What strain along [0001] under uniaxial stress gives Mg4SiGeO8 (P3m1) a band gap of 7.195 eV, within 0.010 eV? GLLB-SC calculations in GPAW provide the answer. The structures were relaxed beforehand with r2SCAN. The choice is limited to -1.6, -0.8, 0, +0.8 and +1.6 %, since runs are possible only there.

At 0 %, the first run gives 7.273 eV. The value is too high. With one run the direction is unknown, so a second is made at -1.6 %, giving 7.398 eV.

A linear estimate from the last two runs puts the target near +1.00 %. The closest available setting is +0.8 %, which gives 7.201 eV. The search therefore ends, since the result is within the tolerance.